At which pressure does the density of LaInSb (I4_1md) reach 6.819 g/cm³, within 0.010 g/cm³? We answer this with PBE calculations in the unnamed code. The calculations can be set up for the following settings and no others: 0, 0.5, 1, 1.5 and 2 GPa.

The search begins at 2 GPa, with a result of 6.848 g/cm³. The value so far is too high. Since pressure raises the density, the next run uses 1.5 GPa. It gives 6.784 g/cm³. The search ends without a setting inside the tolerance. The results for 1.5 GPa and 2 GPa, which are neighbours, enclose the target of 6.819 g/cm³. Of these, 2 GPa comes closest with 6.848 g/cm³. Drawing a straight line between them gives about 1.77 GPa for the target.